**Searching crystals of three elements for a given effective electron mass**

Aim: among 10 crystals of three elements, find one with an effective electron mass of 3.65 mₑ, within 0.09 mₑ. Candidates are calculated one by one with PBEsol in Quantum ESPRESSO.

Each candidate has a known minimum direct gap from earlier calculations. They are as follows.

```
candidate,structure,minimum direct gap (eV)
RbBaI3,Pnma,3.564
ScAlO3,R-3,4.632
Si3Ge3N8,P3,3.250
Cs4SeS4,P-43m,1.587
Ag2ICl,P3m1,0.810
PbPTe3,P2_1/c,0.611
Al3GaSb4,I-42m,0.958
RbTaN2,R-3m,1.678
CdPbS2,P-4m2,1.292
TiZnN2,I-42d,2.506
```

Earlier results suggest a rule for crystals of three elements. Those with a larger minimum direct gap mostly show a larger effective electron mass, and the next candidate is picked accordingly.

First candidate: CdPbS2. It gives 0.35 mₑ. The result falls short. Choosing a larger minimum direct gap leads to RbBaI3 (3.564 eV), which gives 1.00 mₑ. Since the value is too low, ScAlO3 is chosen for its larger minimum direct gap of 4.632 eV. Its result is 3.69 mₑ. ScAlO3 meets the target with 3.69 mₑ, after three runs.